Matching a required band gap within crystals with the half-Heusler structure

Objective: identify which of 12 crystals with the half-Heusler structure has a band gap of 0.34 eV, within 0.07 eV. The band gap is calculated with PBEsol in FLEUR MaX-R8.1, one candidate at a time. The geometries used here come from an earlier relaxation with PBE. The table below gives the mean atomic mass of every candidate, which is known beforehand.

```
candidate,mean atomic mass (u)
CeSO,63
KNaO,26
MnAuSi,93
MnClF,36
CuClF,39
MnNiSb,78
HfNiSn,119
HfNiSi,88
NbRuSb,105
ZrCoSb,91
YPdBi,135
LiZnN,29
```

Earlier results for crystals with the half-Heusler structure show that a higher mean atomic mass mostly goes with a smaller band gap. This guides the choice among crystals with the half-Heusler structure.

LiZnN is calculated first. Its band gap is 0.50 eV. To bring the value down, a crystal with a higher mean atomic mass is taken: MnClF, at 36 u. Its result is 2.28 eV. The rule of thumb fails for MnClF, whose result moved away from the target. The mean atomic mass is not the sole influence. Further candidates follow. Since the value exceeds the target, YPdBi is chosen next for its higher mean atomic mass of 135 u. Result: 0.00 eV. By a linear estimate from the last two results, the target lies at a mean atomic mass near 120 u. HfNiSn, at 119 u, is the closest remaining candidate and gives 0.39 eV. This crystal meets the target of 0.34 eV within tolerance. The search ends after four runs.